Goal: a density of 8.811 g/cm³ (within 0.020 g/cm³) for HfTiPb2O6 (P4mm), to be reached by adjusting the biaxial strain in the (100) plane. All runs used PBE in the unnamed plane-wave code. Only the settings -1.5, -0.75, 0, +0.75 and +1.5 % were available for runs.

The first run, at −1.5 %, gave 8.899 g/cm³. Result too high. Because stretching a crystal usually lowers its density, the search moved to −0.75 %, which returned 8.807 g/cm³. The result lay within the tolerance, so the search stopped there. For exactly 8.811 g/cm³, interpolation between the runs gave a setting of about −0.783 %.